Here's the question: at which biaxial strain in the (001) plane does the band gap of Ge4TeSe2S (Pm) reach 0.684 eV, to within 0.003 eV? We answer it with rev-vdW-DF2 calculations in VASP 6.6.1. Our options for the calculation are -0.5, 0, +0.5 and +1 %. Any answer has to be one of these.

The first run, at 0 %, gives 0.631 eV. That's too low, and from one run we can't tell which way to move, so the next run is at -0.5 %. It gives 0.528 eV.

Since that was the wrong way, the next setting is +0.5 %, on the other side, with 0.678 eV. The last step helped, but only partly, so we push on to +1 % and get 0.692 eV. That leaves us with no match. The neighbours +0.5 % and +1 % straddle 0.684 eV without either meeting the tolerance. Closest is +0.5 %, with 0.678 eV. If we just draw a straight line between their results, it reaches 0.684 eV around +0.71 %.